# Finding the share of Eu replaced by Ba that gives EuO (rock salt) a chosen Debye temperature

In this search, the setting that changes is the share of Eu replaced by Ba, and the goal is a Debye temperature of 300.4 K for EuO (rock salt), within 3.0 K. All runs use PBE in the unnamed code. Only the following settings can be computed: 0, 25, 50, 75 and 100 %.

Starting at 25 %, the calculation returns 330.3 K. The value is above the target, but from one run we cannot yet tell which way the setting should change. A second run at 0 % gives 353.7 K. Following a straight line through the latest two runs leads to roughly 57 %. At 50 %, the closest setting, the value is 313.9 K. A linear estimate from the last two runs puts the target near 67 %. The nearest setting we can use is 75 %, and it yields 300.9 K. With this, the target of 300.4 K is met within the tolerance, and no further runs are needed.